This part looks for a crystal among 8 crystals of four elements whose formation energy is -1.49 eV/atom, with a tolerance of 0.08 eV/atom. Candidates are calculated one after the other with PBEsol, using VASP 6.6.1.

The mean nearest-neighbour distance of each candidate is already known from earlier calculations and is listed in the table below.

```
candidate	mean nearest-neighbour distance (Å)
BaSrMn2O5 (Pmmm)	2.085
TiNbSn2O6 (P4/mmm)	2.116
Al5Ag2IrRu (Pmm2)	2.525
CdHg2SnTe4 (Pmmm)	3.018
Ca3HfTiO7 (I4mm)	2.062
CdSiAsP (I2_12_12_1)	2.362
YNbSN2 (P-6m2)	2.185
Ca3CrReSe7 (I4mm)	2.590
```

Among crystals of four elements, a larger mean nearest-neighbour distance has mostly been found together with a higher formation energy in earlier results, so this helped decide which candidate to try next. The search starts with Al5Ag2IrRu, which gives 0.13 eV/atom. This is too high, so the next candidate has a smaller mean nearest-neighbour distance: BaSrMn2O5, with 2.085 Å. It gives -2.26 eV/atom. A straight line through the two latest results points to a mean nearest-neighbour distance near 2.227 Å. The remaining candidate closest to this is YNbSN2 (2.185 Å). The calculation yields -1.50 eV/atom. With this value inside the tolerance, this crystal is the one that was looked for.